At which biaxial strain in the (110) plane does the density of GaAlP2 (P-4m2) equal 3.080 g/cm³, within 0.006 g/cm³? The question is answered by PW91 calculations in ABINIT. The admissible settings for a run are limited to -1.2, 0, +1.2 and +2.4 %.

Starting at 0 %, the calculation gives 3.156 g/cm³. At this stage the result was too high. It is known that stretching a crystal usually lowers its density. Accordingly, the search moved to +2.4 %, where the calculated value was 3.079 g/cm³. This satisfies the tolerance. In total the search comprised two runs.